One candidate at a time, r2SCAN+D3(BJ) calculations in the unnamed code give the transverse speed of sound of 8 crystals of space group P-3m1, with the aim of reaching 2.78 km/s within 0.04 km/s.

Values of the mean nearest-neighbour distance for all candidates come from earlier calculations and are shown here.

```
candidate,mean nearest-neighbour distance (Å)
ScGaAu2O4,2.045
ScGaAu2S4,2.335
AlInCu2O4,1.891
GaInCu2O4,1.897
ScGaAu2Se4,2.453
Y2O3,2.264
ScInCu2O4,1.899
LuInCu2O4,1.912
```

Since earlier results for crystals of space group P-3m1 show that those with a larger mean nearest-neighbour distance mostly have a lower transverse speed of sound, the mean nearest-neighbour distance of each candidate offered a guide to where its transverse speed of sound would lie.

1. For the first candidate, LuInCu2O4, the calculated transverse speed of sound is 2.31 km/s.
2. The result lies below the target. The next candidate therefore has a smaller mean nearest-neighbour distance: AlInCu2O4, at 1.891 Å, which gives 2.97 km/s.
3. The result lies above the target. The next candidate therefore has a larger mean nearest-neighbour distance: ScInCu2O4, at 1.899 Å, which gives 2.80 km/s.

The search ends here, as this crystal is the one that was looked for.